**Which biaxial strain in the plane normal to [001] gives the wanted shortest interatomic distance for SnO (P4/nmm)**

To find the biaxial strain in the plane normal to [001] that gives SnO (P4/nmm) a shortest interatomic distance of 2.190 Å (within 0.001 Å), I ran the unnamed code with PBEsol at several settings. We can only run it at -3, -2.4, -1.8, -1.2, -0.6 and 0 %.

The first run, at -1.2 %, gave 2.200 Å. So far the value is too high. Since stretching a crystal usually moves its atoms apart, the next setting should be -3 %. It gives 2.185 Å. A linear estimate from the last two runs puts the target near -2.40 %. I used -2.4 %, the closest setting available. The result was 2.190 Å. This lies within the tolerance of the target. The search took three runs.

Here are all the runs, in the order I made them.

```
strain (%),shortest distance (Å)
-1.2,2.200
-3,2.185
-2.4,2.190
```